Finding the biaxial strain in the (100) plane that gives Al2Ga2InSb5 (Imm2) a target in-plane stress

Target: an in-plane stress of -2.0 GPa for Al2Ga2InSb5 (Imm2), within 0.2 GPa. The biaxial strain in the (100) plane is varied in MACE-MPA-0 runs with MACE 0.3.16. The only available settings are -2, -1, +1 and +2 %.

The first run, at -1 %, gives -1.0 GPa.

Because more stretching needs more tensile stress, a value that is too high points to -2 % as the next setting. It gives -2.0 GPa.

This meets the target of -2.0 GPa within tolerance, and no further runs are needed.